We look among 10 crystals that contain sodium for one with a minimum direct gap of 6.9 eV, within 0.3 eV. The candidates are calculated one after the other with G0W0@PBEsol, using VASP 6.6.1. All structures had first been relaxed with r2SCAN, and the calculations were then done on them.

The table below gives the mean atomic mass of each candidate, which is known in advance.

```
candidate  structure  mean atomic mass (u)
NaCoO2          R-3m                 28.48
NaNbO3           R3m                 32.78
Na3InF6        Fm-3m                 29.78
NaPF6          Fm-3m                 20.99
Na3GaF6        Fm-3m                 25.27
NaBiO3          R-3c                 55.99
Na3YF6         Fm-3m                 27.19
Na3AsS4        I-42m                 34.02
NaAuH2S2          Pm                 47.68
NaNbO3          Amm2                 32.78
```

For crystals that contain sodium, previous results indicate that the minimum direct gap is mostly smaller where the mean atomic mass is higher. The search makes use of this when choosing the next crystal. We start with NaCoO2. Its minimum direct gap is 1.8 eV. That is too low, so the next candidate is a crystal with a lower mean atomic mass: NaPF6, whose mean atomic mass is 20.99 u. It gives 12.6 eV. From the last two results, a straight line suggests a mean atomic mass of about 24.94 u. The remaining candidate closest to this is Na3GaF6 (25.27 u), giving 9.7 eV. As the result lies above the target, the next choice is Na3YF6, with a higher mean atomic mass of 27.19 u. It gives 9.1 eV. At this point the search stops. To fit, a crystal would need a mean atomic mass somewhere between 27.19 u and 28.48 u, as the rule behind the search and the values obtained so far suggest. None of the untried candidates has a mean atomic mass in that interval. The nearest value was 9.1 eV, for Na3YF6.